The aim was to find, among 10 crystals that contain tungsten, a crystal whose formation energy is -0.971 eV/atom to within 0.020 eV/atom. Each candidate was calculated separately using PBE+D3(BJ) in GPAW.

From earlier calculations, the volume per atom is already available for all candidates:

| candidate | structure | volume per atom (Å³) |
|---|---|---|
| WS3 | P4/nmm | 28.353 |
| VWS4 | Cm | 16.704 |
| TaWTe2S2 | P-6m2 | 21.081 |
| HfWTeS3 | P-6m2 | 20.335 |
| NbWMoS6 | P1 | 17.441 |
| W2SeS3 | P2/m | 18.001 |
| TiWMo2S8 | P3m1 | 17.499 |
| W2SeS3 | Pmc2_1 | 18.016 |
| W2SeS3 | P2_1/m | 18.044 |
| W4Te3S5 | Pm | 19.889 |

As a guide, earlier results for crystals that contain tungsten suggest that a larger volume per atom usually goes with a higher formation energy, and candidates are chosen on that basis.

1. The calculation for W2SeS3 (Pmc2_1), the first candidate, gives -0.862 eV/atom.
2. The value is too high. Moving to a smaller volume per atom, the next candidate was VWS4, with 16.704 Å³, and it gave -0.972 eV/atom.

The result agrees with -0.971 eV/atom, which identifies this crystal as the one sought.